The aim is to find the share of Na replaced by Li that gives Na2O (antifluorite) a band gap of 3.91 eV, to within 0.30 eV. Runs with PBE in PySCF settle the question. Each crystal structure had first been relaxed with PBEsol, and these calculations build on that. Runs are available only at the following settings: 0, 25, 50, 87.5 and 100 %.

The search starts at 87.5 %, which gives 4.53 eV. Too high so far. To find out which way to move, a second run is done at 25 %, with a result of 2.28 eV. Since the target falls between the values at 25 % and 87.5 %, 50 % is tried next. The result is 2.97 eV. Here the search runs out of settings. The result for 50 % and the result for 87.5 % sit on either side of 3.91 eV, but neither is within the tolerance. Of the two, 87.5 % comes closest with 4.53 eV. Joining the two results with a straight line reaches 3.91 eV near 73 %.